This section determines the biaxial strain in the (001) plane that brings the mean nearest-neighbour distance of Al2InN3 (Cc) to 1.9098 Å, to within 0.0020 Å, using PBEsol as implemented in VASP. Calculations are available only at the settings -2.25, -1.5, -0.75 and 0 %.

The search begins at 0 %, where the result is 1.9277 Å.

At this stage the value was too high. It is known that stretching a crystal usually moves its atoms apart. The search therefore turned to -1.5 %, and the result was 1.9130 Å.

The last step went in the right direction but not far enough, so the next run is made further on, at -2.25 %. It gives 1.9053 Å.

Between the neighbouring settings -2.25 % and -1.5 %, the result passes the target of 1.9098 Å, but neither setting gives a value within the tolerance. The closest result, 1.9130 Å, belongs to -1.5 %. A linear estimate between the two puts the target at about -1.81 %.

For reference, the runs described above are given below in the order in which they were made.

| strain (%) | mean nearest-neighbour distance (Å) |
|---|---|
| 0 | 1.9277 |
| -1.5 | 1.9130 |
| -2.25 | 1.9053 |